## The band gap of HfSiO4 (Fmmm) as a function of the biaxial strain in the (100) plane

The aim of this part is to find the biaxial strain in the (100) plane at which the band gap of HfSiO4 (Fmmm) reaches 4.022 eV, to within 0.030 eV, using PBEsol calculations in Quantum ESPRESSO 7.5. Only the settings -1.2, 0, +1.2 and +2.4 % were available for the runs.

The search begins at −1.2 %, where the result is 4.520 eV. Run one used an end setting and came out too high. That leaves settings on one side only. Next is +1.2 %, which gives 4.209 eV. A linear estimate from the last two runs puts the target near +2.6 %, so I chose the nearest available setting, +2.4 %, where the result is 4.003 eV. This meets the target of 4.022 eV within the tolerance, which brought the search to an end.